The aim is to find the pressure at which the mean nearest-neighbour distance of MnCo3Ni (R3m) equals 2.404 Å to within 0.003 Å. Calculations were performed with PET-OMat-S in UPET 0.3.1. Within this data set, the setting takes the values 0, 2, 4 and 6 GPa only.

A first run was made at 0 GPa. It gives 2.469 Å. The value obtained so far is too high, and pressure usually brings the atoms closer together. The search therefore moved to 2 GPa, where the result is 2.452 Å. The last two results, connected by a straight line, meet the target at about 7.6 GPa. At 6 GPa, the closest available setting, the result is 2.404 Å. This meets the target within the tolerance, so the search terminates.

The complete set of runs, in the order performed, is given in the following table.

| pressure (GPa) | mean nearest-neighbour distance (Å) |
|---|---|
| 0 | 2.469 |
| 2 | 2.452 |
| 6 | 2.404 |